Calculations with PET-OMAD-S in UPET are made, one candidate after another, to find which of 9 crystals with the hcp structure reaches a transverse speed of sound of 3.26 km/s within 0.06 km/s.

Listed below is the mean nearest-neighbour distance of each candidate, as found in earlier calculations.

```
candidate  mean nearest-neighbour distance (Å)
Rh                                       2.664
Ag                                       2.854
Re                                       2.731
Os                                       2.668
Hf                                       3.094
Zr                                       3.148
Sr                                       4.190
Ir                                       2.706
Na                                       3.717
```

Within crystals with the hcp structure, earlier calculations show that a lower transverse speed of sound mostly accompanies a larger mean nearest-neighbour distance. Candidates are chosen with this in mind.

The first candidate is Sr, for which the transverse speed of sound comes out as 1.49 km/s. The value lies below the target. The search therefore turns to Re, whose mean nearest-neighbour distance of 2.731 Å is smaller, and obtains 2.48 km/s. This is too low, so a crystal with a smaller mean nearest-neighbour distance is taken next: Rh, whose mean nearest-neighbour distance is 2.664 Å. It gives 3.24 km/s. The search thus ends with this crystal, whose value matches the target of 3.26 km/s within the tolerance.